# A target ionisation energy among films that contain sodium

Task: among 11 films that contain sodium, find one whose ionisation energy is 6.936 eV, within 0.080 eV. Candidates are computed one after another. We use HSEsol in VASP. A separate relaxation with PBE gave the crystal structures. Earlier calculations give the band gap of each candidate. The table lists these values.

| candidate | crystal structure | film | band gap (eV) |
|---|---|---|---|
| NaAuTe(11-20) | P6_3/mmc | 9.4 Å | 2.77 |
| NaCrSe2(11-20) | R-3m | 7.6 Å | 0.99 |
| Na2MgZnSb2(100) | – | 9 Å, Mg at the surface | 0.87 |
| Na2ZnSnSb2(100) | – | 9 Å, Sn at the surface | 0.77 |
| NaAgO(110) | half-Heusler | 4.0 Å | 2.01 |
| Na4MgTe2Cl2(100) | I4/mmm | 8.8 Å | 1.91 |
| NaCuO2(010) | C2/m | 8.3 Å | 1.44 |
| Na2ZnHgSb2(100) | – | 9 Å, Hg at the surface | 0.23 |
| CsNaF2(11-20) | R-3m | 9.5 Å | 6.00 |
| NaYbS2(11-20) | R-3m | 5.9 Å | 2.74 |
| NaLaO2(110) | I4_1/amd | 8.5 Å | 2.86 |

The choice rests on earlier results for films that contain sodium. There, a larger band gap mostly comes with a higher ionisation energy.

We start with NaLaO2(110). The result is 4.317 eV. The value falls short of the target. We pick a larger band gap. CsNaF2(11-20) has 6.00 eV and yields 6.908 eV. This crystal meets the target of 6.936 eV. The search stops here.